We search 12 crystals that contain indium for one with an effective hole mass of 1.293 mₑ to within 0.030 mₑ, running r2SCAN+D3(BJ) calculations in the unnamed plane-wave code one candidate at a time. The table below lists the minimum direct gap for every candidate, taken from earlier calculations.

```
candidate      structure  minimum direct gap (eV)
LuYIn2O6            Imm2                     2.89
NbInS4               I-4                     1.56
AlGa2In3P6            Cm                     1.55
AlGa2In3P6          P31m                     1.48
Sc3In2N5          I4/mmm                     0.75
InBiS3               R3m                     1.52
AlGa2In3Se3S3         Cm                     1.28
In2AsP               R3m                     0.52
LiIn2AgS4            I-4                     1.78
AlIn3N4               Pm                     0.76
In2TeSe              R3m                     0.59
AlInCu2Se4         P-3m1                     1.14
```

Earlier results for crystals that contain indium show that those with a larger minimum direct gap mostly have a larger effective hole mass. We use this to guide the choice.

1. Our first calculation is for AlGa2In3P6 (P31m), and it gives an effective hole mass of 0.291 mₑ.
2. Since the result is below the target, we pick a crystal with a larger minimum direct gap, namely LuYIn2O6 (2.89 eV). It gives 1.307 mₑ.

This is close enough, so the search ends with this crystal after two runs.